The target is a density of 14.886 g/cm³ for TaWC2 (R-3m), with a tolerance of 0.007 g/cm³. We vary the strain along [1-100] under uniaxial stress and compute each setting with PET-OMat-S in UPET 0.3.1. We restrict the calculations to the settings -0.8, 0, +0.8 and +1.6 %, since the setup admits no others.

Starting at +0.8 %, we find 14.834 g/cm³. The current value is too low. Since stretching a crystal usually lowers its density, the search moves to 0 %, which gives 14.883 g/cm³. The result meets the target of 14.886 g/cm³ within the tolerance, so the search stops here.